This entry seeks the thickness of a film with (001) faces at which YN (rock salt) has a minimum direct gap of 1.78 eV. A deviation of 0.02 eV is accepted. The runs use HSE06@PBE in GPAW 26.7.0. The crystal structures had been relaxed beforehand with PBEsol. The permitted settings are 4.9, 7.3, 9.7 and 12.1 Å. Runs at other settings are not possible.

Run one is at 7.3 Å. It gives 1.44 eV. This falls short of the target. A second setting is tried to see the trend. At 4.9 Å the result is 1.78 eV. This lies within the tolerance, and the search ends.